The question was which of 11 crystals of space group C2/m that contain sulfur had a transverse speed of sound of 3.16 km/s, within 0.06 km/s. The transverse speed of sound was calculated with PET-OMAD-S in UPET, one candidate at a time. The values of the mean atomic mass, known in advance for each candidate, are collected below.

```
candidate   mean atomic mass (u)
CdSn5S6                       75
Sc6As2S                       50
Ag2SbPS4                      62
Ti5Se2S2                      51
Na3Sc2InS6                    39
KHgS                          91
Pb2SeS                       131
NaTlSb2S4                     75
CdPb5S6                      112
Cd4TeSe2S                     96
Zn4TeSe2S                     72
```

Earlier results for crystals of space group C2/m that contain sulfur had shown that those with a higher mean atomic mass mostly had a lower transverse speed of sound, and this guided the choice. The first crystal calculated was CdSn5S6. Its transverse speed of sound came out at 1.99 km/s. This was too low, so a crystal with a lower mean atomic mass was taken next: Na3Sc2InS6, whose mean atomic mass was 39 u. It gave 3.13 km/s. This result met the target of 3.16 km/s within the tolerance, so the crystal sought had been identified after two runs.